# Which of the crystals of space group Pm comes closest to the wanted band gap

Which of 15 crystals of space group Pm has a band gap of 2.06 eV, within 0.10 eV? To find out, we calculate the band gap for one candidate after another with revTPSS in VASP 6.6.1. The geometries were taken from an earlier relaxation with LDA. We already have the mean atomic mass for all candidates, and it is listed here.

```
candidate     mean atomic mass (u)
TaSbO5                          55
TaNbO5                          51
MgCdSn2O4                       55
TaVO5                           45
SiC2N4                          15
Ni2PdPtGe4                      89
MgZnCd4Se3S3                    73
Zr2SiN4                         38
MgZnCd4S6                       61
CdCuSn2O4                       60
Ge2SiN4                         33
BaZr2PbO6                       62
MgZnCd4Se6                      84
BaCaZr2O6                       46
SiPb2N4                         71
```

For crystals of space group Pm, earlier results suggest that the mean atomic mass and the band gap mostly move in opposite directions, so those with a higher mean atomic mass tend to have a smaller band gap. This guides the choice.

A first calculation for MgCdSn2O4 gives a band gap of 0.53 eV.

Below target. The next choice is Ge2SiN4, with a lower mean atomic mass of 33 u. Its result is 3.21 eV.

From a straight line through the previous two points, the target should correspond to a mean atomic mass near 42 u. TaVO5, with 45 u, is the closest candidate left and comes out at 0.63 eV.

The linear estimate from the last two results is a mean atomic mass of about 38 u, so we take Zr2SiN4, whose mean atomic mass of 38 u is nearest among those left. It gives 2.00 eV.

This is the crystal we were looking for, so the search ends here, after four runs.